We calculate the band gap of 8 crystals of space group I-42d that contain phosphorus one after another, with HSE06 in VASP, until one lands within 0.040 eV of 1.715 eV. Earlier calculations give the volume per atom of each candidate:

```
candidate  volume per atom (Å³)
ZnSnP2                     22.7
ZnPbP2                     23.9
MgGeP2                     21.9
ZnGeP2                     20.1
ZnSiP2                     19.0
MgPbP2                     26.2
ZnP2C                      24.9
CaPbP2                     29.7
```

Among crystals of space group I-42d that contain phosphorus, earlier results show that a larger volume per atom mostly goes with a smaller band gap. This guides the choice.

For ZnGeP2, the first candidate, the calculation gives 1.960 eV.

The value is too high. Next comes MgGeP2, with a larger volume per atom of 21.9 Å³, and it gives 2.132 eV.

The result for MgGeP2 moves away from the target, against the rule of thumb, so the volume per atom does not decide everything. Since the value is too high, we choose ZnPbP2, whose volume per atom is larger at 23.9 Å³. Its result is 0.565 eV.

By a straight line through the last two results, the target lies near a volume per atom of 22.4 Å³. Closest among those left is ZnSnP2 with 22.7 Å³, and it gives 1.713 eV.

This is the crystal sought. The search takes four runs in all.